Finding the pressure at which CdSe (wurtzite) reaches a set band gap

Question: at which pressure does the band gap of CdSe (wurtzite) reach 1.438 eV, within 0.006 eV? I answer it with HSE06 calculations in PySCF. The geometries come from an earlier relaxation with PBEsol. Runs are possible at 0, 1, 2 and 3 GPa only, so I have to work with those points.

The first setting I try is 2 GPa. Result: 1.398 eV. That is too low, and one run does not tell me which way to move, so I try 1 GPa next. It gives 1.356 eV. From a straight line through the last two runs the target should lie at about 3.0 GPa. At 3 GPa, the closest I can use, I get 1.439 eV. That is within the tolerance, so I stop here after three runs.

The table below gives every run in the order it was made.

```json
[
  {"pressure (GPa)": 2, "band gap (eV)": 1.398},
  {"pressure (GPa)": 1, "band gap (eV)": 1.356},
  {"pressure (GPa)": 3, "band gap (eV)": 1.439}
]
```